Among 13 crystals that contain scandium, the task is to identify a crystal whose effective hole mass equals 1.326 mₑ within 0.070 mₑ. Each candidate in turn is calculated with LDA in CP2K 2026.2. The minimum direct gap of each candidate, known from earlier calculations, is listed in the table below.

```
candidate   structure  minimum direct gap (eV)
Y6ScInN8         C2/m                    0.622
YScN2           P-4m2                    1.906
ScInO3            R32                    3.099
ScVSi2O8        I-4m2                    1.175
ScAl3N4            Cm                    3.976
Y2Sc5InN8        C222                    0.323
YScAlN3          Imm2                    0.923
Sc6GaInN8        C2/m                    0.494
ScAlGaN3         I4mm                    0.651
Sc2GaBN4           Pm                    1.752
Sc2AlGaSe6         R3                    1.156
ScBiTeSe2         R3m                    0.692
ScAl2InO6       P-3m1                    3.204
```

For crystals that contain scandium, it is known from earlier results that the minimum direct gap and the effective hole mass mostly rise together: those with a larger minimum direct gap tend to have a larger effective hole mass. This served as a guide in choosing.

1. As a starting point, ScAl3N4 is calculated, giving an effective hole mass of 2.807 mₑ.
2. The value exceeds the target, and the search therefore moves to a smaller minimum direct gap. For Sc2GaBN4, with a minimum direct gap of 1.752 eV, the result is 1.101 mₑ.
3. A linear estimate from the two most recent results places the target near a minimum direct gap of 2.045 eV. Among the crystals left, YScN2, with 1.906 eV, is closest and yields 1.196 mₑ.
4. As this is below the target, the next candidate is ScInO3, whose minimum direct gap of 3.099 eV is larger. Its calculation yields 1.329 mₑ.

This crystal is therefore the one that was sought, found after four runs.